Search over share of P replaced by As for a target band gap of AlP (wurtzite)

Calculations with PBE in VASP are used to find the share of P replaced by As at which the band gap of AlP (wurtzite) comes to 1.959 eV, within 0.010 eV. The runs are limited to 0, 33.3, 66.7, 83.3 and 100 %, and no other settings can be calculated.

A first run was made at 33.3 %, giving 1.879 eV.

This value is too low, and from a single run the direction of the correction cannot be told, so a second run was made at 0 %. It gave 1.962 eV. The result lies within the tolerance of the target, and no further runs are made. In total, two runs were required.